A screen of films that contain selenium for a target ionisation energy

Among 10 films that contain selenium, one with an ionisation energy of 4.6 eV is sought. The tolerance is 0.1 eV. Calculations run one by one with VASP 6.6.1 and SCAN. These calculations start from structures relaxed with r2SCAN. The band gap of every candidate is known from earlier calculations. It is listed below.

| candidate | crystal structure | film | band gap (eV) |
|---|---|---|---|
| Ag4TeSe(010) | Pc | 8.7 Å | 0.73 |
| InAgSe2(110) | I-42d | 4.3 Å | 2.20 |
| PbSe(001) | rock salt | 15.4 Å | 0.93 |
| Cs2SeBr6(111) | Fm-3m | 18.5 Å | 2.19 |
| Cd2HgTe2Se(11-20) | P3m1 | 6.8 Å | 1.22 |
| MgPbSe2(11-20) | R-3m | 8.1 Å | 2.03 |
| Al2Se3(010) | Cc | 10.0 Å | 2.25 |
| BaSe(110) | rock salt | 6.9 Å | 1.42 |
| TlCuSe2(110) | I-42d | 8.3 Å | 0.25 |
| Cd3SeS2(010) | Imm2 | 12.6 Å | 1.61 |

For films that contain selenium, the band gap and the ionisation energy tend to rise together. A larger band gap usually means a higher ionisation energy. The search uses this pattern. First, Al2Se3(010) is calculated. It gives 6.2 eV. The target is lower. Hence PbSe(001) is tried, whose band gap is smaller at 0.93 eV. Its value is 4.6 eV. The crystal matches the target within the tolerance. No further candidates are needed.